At which biaxial strain in the (0001) plane does the volume per atom of Li2NbBiO6 (R3) come to 12.83 Å³, to within 0.05 Å³? Calculations with optB88-vdW in SIESTA are used to answer this. Calculations are available only at the following settings: 0, +1.5, +3 and +4.5 %.

At 0 %, the initial calculation yields 12.24 Å³. So far the result is too low. It is known that stretching a crystal usually gives it more volume. The search therefore moves to +3 %, which yields 12.84 Å³. This value meets the target of 12.83 Å³ within the tolerance, which concludes the search.